The aim here is to find the share of In replaced by Al that gives In4Sb2AsP (Pm) a band gap of 0.43 eV within 0.04 eV. All calculations were done with PBEsol in Quantum ESPRESSO 7.5. Only 0, 37.5, 62.5, 87.5 and 100 % can be used as settings.

At 37.5 %, the first calculation yields 0.17 eV. Because the result is too low and a single point gives no direction, the next run was at 87.5 %. It yields 0.64 eV.

A linear estimate from the last two points gives about 65 %, so I chose the nearest available setting, 62.5 %. This yields 0.44 eV. The value is within the tolerance, so the search was complete after three runs.

Below, each run mentioned in the text appears in the order in which I performed it.

```
share replaced (%),band gap (eV)
37.5,0.17
87.5,0.64
62.5,0.44
```